Searching crystals that contain carbon for a wanted band gap

Which of 11 crystals that contain carbon has a band gap of 1.792 eV, within 0.200 eV? We calculate the band gap for one candidate at a time with GLLB-SC in GPAW 26.7.0. The crystal structures had been relaxed beforehand with HSE06.

We already know the mean atomic mass of each candidate, collected in the table below.

| candidate | structure | mean atomic mass (u) |
|---|---|---|
| Sc2SeC | R3m | 45.22 |
| MgC2 | P4_2/mnm | 16.11 |
| SiC | P3m1 | 20.05 |
| Si2GeC | Cm | 35.20 |
| Hf2CN4 | P-3m1 | 60.72 |
| Na2CO3 | P6_3/mmc | 17.66 |
| Li2CO3 | P6_3/mcm | 12.31 |
| SiC | P6_3mc | 20.05 |
| Si3GeC2 | Cmc2_1 | 30.15 |
| Ca5Mg3C16 | Fmmm | 19.40 |
| ZnCN2 | R-3m | 26.35 |

For crystals that contain carbon, a higher mean atomic mass has mostly gone along with a smaller band gap in earlier results. That trend guides which candidate to try.

Our first calculation, for Si2GeC, yields 1.497 eV. The value falls short, so we move to Si3GeC2, with a lower mean atomic mass of 30.15 u, and obtain 1.984 eV. That settles it: this is the crystal the search set out to find.